Selecting one of the crystals that contain nickel by its formation energy

The formation energy is to be calculated with LDA in the unnamed plane-wave code, one crystal at a time, until one of 12 crystals that contain nickel is found with a value of -0.39 eV/atom, within 0.02 eV/atom. Before the search starts, the mean nearest-neighbour distance of the candidates is already available from earlier calculations. The values are collected here.

```
candidate	structure	mean nearest-neighbour distance (Å)
Ni2Cu3Au3	P2/m	2.538
AlNi2Mo	Heusler	2.508
CoNiGe2	Pmc2_1	2.290
NiAuSn8	C222	2.687
ZnNiCu2	P4/mmm	2.470
NiIr	R-3m	2.541
NiCu2Hg	P4/mmm	2.597
MnNiGe	P6_3/mmc	2.371
NiPdPt2Si2	R-3m	2.391
Ni4Si3Ge	Pm	2.255
FeCoNi2B4	Pm	1.931
Ni2SiGe	Cm	2.270
```

In earlier results for crystals that contain nickel, those with a larger mean nearest-neighbour distance mostly also had a higher formation energy. This trend is used to decide which candidate to try next.

Candidate 1 is NiCu2Hg, giving 0.06 eV/atom.

The value is too high. We move to a smaller mean nearest-neighbour distance and take Ni4Si3Ge (2.255 Å), which gives -0.55 eV/atom.

The straight line through the two latest results reaches the target at a mean nearest-neighbour distance near 2.345 Å, so MnNiGe, at 2.371 Å the nearest remaining choice, is calculated next. It gives -0.21 eV/atom.

Assuming a linear relation through the last two results, the target corresponds to a mean nearest-neighbour distance of about 2.310 Å. The remaining candidate closest to this is CoNiGe2, with a mean nearest-neighbour distance of 2.290 Å, and it yields -0.38 eV/atom.

With this the search is complete. This crystal meets the target of -0.39 eV/atom within the tolerance.